Which of 8 crystals that contain palladium has a minimum direct gap of 1.6 eV, within 0.1 eV? The minimum direct gap is calculated with r2SCAN in VASP 6.6.1, one candidate at a time.

For each candidate, the table lists the mean nearest-neighbour distance obtained in earlier calculations.

<table>
<tr><th>candidate</th><th>structure</th><th>mean nearest-neighbour distance (Å)</th></tr>
<tr><td>HfPdSi</td><td>half-Heusler</td><td>2.61</td></tr>
<tr><td>Rb2PdF6</td><td>Fm-3m</td><td>2.17</td></tr>
<tr><td>Cs2PdPt2Se4</td><td>Fmmm</td><td>2.75</td></tr>
<tr><td>Cs2PdF6</td><td>Fm-3m</td><td>2.21</td></tr>
<tr><td>Na2PdF6</td><td>Fm-3m</td><td>2.09</td></tr>
<tr><td>Cs2Pd2PtS4</td><td>Fmmm</td><td>2.66</td></tr>
<tr><td>K2PdF6</td><td>Fm-3m</td><td>2.14</td></tr>
<tr><td>Cs2PdCl6</td><td>Fm-3m</td><td>2.63</td></tr>
</table>

For crystals that contain palladium, earlier results suggest that a larger mean nearest-neighbour distance usually comes with a smaller minimum direct gap, so the choice follows that trend. The first candidate is Na2PdF6. Its minimum direct gap comes out as 2.5 eV. This is too high, so a crystal with a larger mean nearest-neighbour distance is taken next: HfPdSi, with 2.61 Å. It gives 1.8 eV. A candidate with a larger mean nearest-neighbour distance should bring the value down. The next one is Cs2PdPt2Se4, whose mean nearest-neighbour distance is 2.75 Å, and it gives 1.0 eV. The last two points, taken on a straight line, give about 2.65 Å as the mean nearest-neighbour distance for the target. The nearest remaining crystal is Cs2Pd2PtS4, at 2.66 Å, and it yields 1.6 eV. This matches the target of 1.6 eV within the tolerance. The crystal sought has been found.